## Dependence of the density of La2Pt3Ru3B4 (P6/mmm) on biaxial strain in the (10-10) plane

Problem: find the biaxial strain in the (10-10) plane at which the density of La2Pt3Ru3B4 (P6/mmm) reaches 11.79 g/cm³ within 0.02 g/cm³. The density is calculated with PET-OMat-S in UPET. Only the settings -3, -2, -1 and 0 % can be computed.

The search begins at −3 %, where the value obtained is 12.18 g/cm³.
Present result: too high. Relevant relation: stretching a crystal usually lowers its density. Next setting: −1 %. Result at −1 %: 11.91 g/cm³.
A straight line through the last two runs reaches the target at about −0.1 %. The nearest available setting is 0 %, which gives 11.79 g/cm³.
The tolerance is met, and no further runs are needed. The search took three runs.

All runs described above are listed below in the order in which they were made.

| strain (%) | density (g/cm³) |
|---|---|
| −3 | 12.18 |
| −1 | 11.91 |
| 0 | 11.79 |